Calculations with PET-MAD-S 1.6, carried out in UPET 0.3.1, are used to find the strain along [0001] under uniaxial stress at which Mg5ZnTe6 (P-31m) has a minimum optical phonon frequency of 49 cm⁻¹, to within 1 cm⁻¹. At settings other than -2, -1, 0, +1 and +2 %, no runs could be done.

A first run is made at -1 %. It gives 53 cm⁻¹. The result exceeds the target, and one run alone does not show which way the setting should change. A second run at 0 % gives 49 cm⁻¹. This lies within the tolerance, and the search ends after two runs.